**Finding the biaxial strain in the (11-20) plane at which MgO (wurtzite) reaches a given mean nearest-neighbour distance**

The task is to determine the biaxial strain in the (11-20) plane that brings the mean nearest-neighbour distance of MgO (wurtzite) to 1.9901 Å, allowing a deviation of 0.0008 Å. Each run is a PBEsol calculation in VASP. Consider only 0, +1, +2 and +3 %, since runs at any other setting are not possible here.

The first run, at +2 %, gives 1.9842 Å. The current result is too low. It is known that stretching a crystal usually moves its atoms apart. The search therefore moves to +3 %, which gives 1.9901 Å. This lies within the tolerance, and the search ends.